Finding the strain along [010] under uniaxial stress that gives Ta5NbN6 (Cm) the wanted density

We look for the strain along [010] under uniaxial stress that gives Ta5NbN6 (Cm) a density of 13.107 g/cm³, within 0.010 g/cm³, using PBE calculations in VASP 6.6.1. Keep in mind that calculations are possible at -3, -2, -1 and 0 % only.

A first calculation at 0 % yields 12.959 g/cm³. So far the result is too low, and it is known that stretching a crystal usually lowers its density. The search therefore continues with −2 % and obtains 13.102 g/cm³. The target of 13.107 g/cm³ is now met within the tolerance, and the search is complete.